### Finding the biaxial strain in the (001) plane that gives CdZnS2 (P-4m2) a target density

Using PBE+D3(BJ) in SIESTA, the biaxial strain in the (001) plane was adjusted from run to run to bring the density of CdZnS2 (P-4m2) to 4.400 g/cm³, within 0.007 g/cm³. The available settings are limited to -2.4, -1.2, 0, +1.2 and +2.4 %.

A first calculation at -1.2 % returns 4.491 g/cm³. The current value is too high, and stretching a crystal usually lowers its density. The search therefore continued with +1.2 %, which produced 4.424 g/cm³. The last two runs, joined by a straight line, point to about +2.1 %. Taking the nearest available setting, +2.4 %, gives 4.396 g/cm³. The result falls within the tolerance, which completes the search.